This search covers 11 crystals of space group P3m1. The target is a density of states near the Fermi level of 0.257 states/eV per atom, within 0.020 states/eV per atom, and each candidate gets its own optB88-vdW run in CP2K. Geometries were taken from an earlier relaxation with PBEsol.

The mean atomic mass of each candidate is already known:

```
candidate   mean atomic mass (u)
Ta2NbVC2                      88
AuPb2SbTe5                   152
Ge2Sn5C3                      77
TaNbN2                        75
AuSn2SbTe5                   133
TiTa2VC2                      81
SiGe2Pb                       95
AlGaAsN                       46
NbSi4C5                       27
AuGe2SbTe5                   122
GaBSb2                        81
```

We use a trend from earlier results for crystals of space group P3m1: where the mean atomic mass is higher, the density of states near the Fermi level is mostly higher. The first candidate is Ta2NbVC2. Its density of states near the Fermi level comes out as 0.391 states/eV per atom. Above target. TaNbN2 has a lower mean atomic mass, 75 u, and gives 0.248 states/eV per atom. That matches 0.257 states/eV per atom. The search ends after two runs.